We look for the thickness of a film with (10-10) faces at which LiAuSn2 (P-3m1) has a surface energy of 0.710 J/m². A difference of 0.005 J/m² is allowed. The runs use LDA in GPAW 26.7.0. The available settings are 3.7, 7.4, 11.2 and 14.9 Å. Runs at any other setting are not possible.

The first run, at 11.2 Å, gives 0.783 J/m². Too high. With only one point, the direction is unclear. A run at 14.9 Å gives 0.824 J/m². The direction was wrong. We turn around and try 3.7 Å. It gives 0.695 J/m². The runs at 3.7 Å and 11.2 Å bracket the target. The next run is at 7.4 Å, in between. The result is 0.707 J/m². That is within the tolerance, so the search stops here.